### Screening crystals of space group R-3c for a given Debye temperature

This brief looks among 9 crystals of space group R-3c for one with a Debye temperature of 1044 K, with a tolerance of 30 K. Runs use r2SCAN in VASP, one candidate at a time. The mean atomic mass is already known for each candidate, as listed below.

```
candidate  mean atomic mass (u)
TeO3                       43.9
Al2O3                      20.4
WO3                        58.0
Sr3As2                     82.5
InF3                       43.0
La2O3                      65.2
CdSiO3                     37.7
SO3                        20.0
SeO3                       31.7
```

Earlier results for crystals of space group R-3c show that those with a higher mean atomic mass mostly have a lower Debye temperature. I use this to guide the choice.

The search begins with SO3, with a Debye temperature of 1204 K.

Above the target, so the next candidate should have a higher mean atomic mass. SeO3, at 31.7 u, gives 790 K.

Drawing a straight line through the last two points, I expect the target at a mean atomic mass of roughly 24.5 u. I pick Al2O3 (20.4 u) and get 1050 K.

That puts it within the tolerance of the target, so this is the crystal sought, found after three runs.